# Selection of a crystal from crystals that contain bromine by its volume per atom

We screen 14 crystals that contain bromine for a volume per atom of 23.3 Å³, allowing 0.7 Å³, with sequential r2SCAN+D3(BJ) calculations in GPAW.

All candidates come with a known mean atomic mass, given in the following table.

<table>
<tr><th>candidate</th><th>structure</th><th>mean atomic mass (u)</th></tr>
<tr><td>Ca2H2BrCl</td><td>P4mm</td><td>32.9</td></tr>
<tr><td>BeBr2</td><td>Ibam</td><td>56.3</td></tr>
<tr><td>CsBr</td><td>CsCl type</td><td>106.4</td></tr>
<tr><td>GeBr4</td><td>P-43m</td><td>78.4</td></tr>
<tr><td>NbAlAs2Br2</td><td>P2/m</td><td>71.6</td></tr>
<tr><td>Na3LiBr2Cl2</td><td>Cmm2</td><td>38.3</td></tr>
<tr><td>BiBr3</td><td>P6_322</td><td>112.2</td></tr>
<tr><td>NaAgBr2</td><td>P4/mmm</td><td>72.7</td></tr>
<tr><td>CuBr</td><td>zinc blende</td><td>71.7</td></tr>
<tr><td>Bi4I3Br</td><td>Cm</td><td>162.1</td></tr>
<tr><td>BiBr</td><td>C2/m</td><td>144.4</td></tr>
<tr><td>SrPbBr4</td><td>P4/nmm</td><td>102.4</td></tr>
<tr><td>SnPBr</td><td>P3m1</td><td>76.5</td></tr>
<tr><td>GePbBr6</td><td>P312</td><td>94.9</td></tr>
</table>

We select candidates using earlier results for crystals that contain bromine, in which a higher mean atomic mass mostly accompanies a larger volume per atom.

The search begins with Bi4I3Br, which yields 39.8 Å³. A lower mean atomic mass should lower the result, so we calculate NaAgBr2, with 72.7 u, and find 24.4 Å³. A linear estimate from the last two results places the target near a mean atomic mass of 66.3 u. The nearest remaining candidate, NbAlAs2Br2 with 71.6 u, yields 23.1 Å³. The crystal thus meets the target of 23.3 Å³, and no further candidate is needed.